Screening of crystals of space group P-6m2 that contain phosphorus by elastic constant C33

A crystal with an elastic constant C33 of 227.45 GPa, to within 10.00 GPa, is to be found among 14 crystals of space group P-6m2 that contain phosphorus. Each candidate is calculated in turn with PET-OMat-S in UPET 0.3.1.

The volume per atom of each candidate, known from earlier calculations, is listed in the following table.

```
candidate  volume per atom (Å³)
Ta2Nb3P5                   16.1
Cs6AsP                     49.9
Ca2AgAuP2                  21.2
KBa2PCl2                   35.6
TiWPS                      15.8
Ni2PI                      16.8
ZnCo6P4                    11.3
Ti2PI                      18.9
Sr2AgAuP2                  23.7
CsBa2PCl2                  38.4
SrCdP                      26.1
Rb6AsP                     43.7
Mn2PI                      19.3
Ni2AsP                     13.4
```

For crystals of space group P-6m2 that contain phosphorus, earlier results indicate that the elastic constant C33 mostly falls as the volume per atom rises. Candidates were therefore chosen on this basis.

The search begins with Sr2AgAuP2, which gives 79.11 GPa.

With the result too low, ZnCo6P4 is taken next, as its volume per atom of 11.3 Å³ is smaller. It gives 281.72 GPa.

The straight line through the two latest results indicates a volume per atom of about 14.6 Å³. Among those left, Ni2AsP, at 13.4 Å³, is nearest. It yields 231.47 GPa.

The target 227.45 GPa is thereby met, so this crystal was taken as the one looked for.